### Finding a crystal with a chosen net spin moment per atom among crystals of space group I-42d

Which of these 8 crystals of space group I-42d has a net spin moment per atom of 1.0 μB, within 0.1 μB? We calculate the net spin moment per atom with PBE in VASP, one candidate at a time.

The following table gives the mean nearest-neighbour distance for each candidate, as obtained in earlier calculations.

```
candidate,mean nearest-neighbour distance (Å)
KNiO2,2.074
MnCdTe2,2.775
CrS2,2.179
CoCl2,2.260
NaCrN2,1.958
KMnO2,2.108
VS2,2.214
KCoO2,2.073
```

The search is guided by a trend seen in earlier results for crystals of space group I-42d, where a larger mean nearest-neighbour distance mostly goes with a larger net spin moment per atom. The search starts at CrS2, and the net spin moment per atom we obtain is 0.7 μB. To bring the result up, we pick a crystal with a larger mean nearest-neighbour distance, namely CoCl2 at 2.260 Å. The calculation gives 1.0 μB. So this crystal fits the target within the tolerance, and we stop here.